Determination of the biaxial strain in the (100) plane that yields a prescribed in-plane stress in HfSeS (P2/m)

A sequence of runs with MACE-MPA-0+D3(BJ) in MACE 0.3.16 is carried out to identify the biaxial strain in the (100) plane at which the in-plane stress of HfSeS (P2/m) equals 2.15 GPa within 0.50 GPa. The settings considered here are restricted to -3, -1.5, +1.5 and +3 %.

An initial run is made at +3 % and results in 3.89 GPa.
It is known that more stretching needs more tensile stress. With the current value too high, the calculation was therefore repeated at +1.5 %, which yielded 2.11 GPa.
With this value, the target of 2.15 GPa is met within the tolerance, so the search was ended after two runs.
Interpolated between the calculated points, exactly 2.15 GPa would be obtained at approximately +1.53 %.